### Shear modulus across crystals of space group I-4m2: a targeted search

With Stillinger-Weber in LAMMPS 22 Jul 2025, 12 crystals of space group I-4m2 are calculated one at a time until a shear modulus within 0.7 GPa of 17.6 GPa is found. Earlier calculations give the following values of mean nearest-neighbour distance for the candidates.

```
candidate   mean nearest-neighbour distance (Å)
Hg5TeS4                                   2.565
Cd3SeS2                                   2.548
Cd4HgSe5                                  2.622
ZnHg4S5                                   2.482
Zn2HgS3                                   2.382
Cd2HgTe2Se                                2.720
Hg5TeSe4                                  2.654
Zn3Te2Se                                  2.560
Zn5Te2SeS2                                2.471
Zn3Se2S                                   2.410
Cd5Se2S3                                  2.558
Hg5Se4S                                   2.607
```

For crystals of space group I-4m2, previous results show that the shear modulus is mostly lower where the mean nearest-neighbour distance is larger. The next candidate is chosen with this in mind. The search starts with Hg5TeS4, which gives 20.1 GPa. This is too high, so a crystal with a larger mean nearest-neighbour distance is taken next: Hg5Se4S, with 2.607 Å. It gives 19.7 GPa. Too high. Moving to a larger mean nearest-neighbour distance, the search takes Hg5TeSe4, whose mean nearest-neighbour distance is 2.654 Å, and obtains 17.2 GPa. The crystal sought has thus been found, and the search is complete.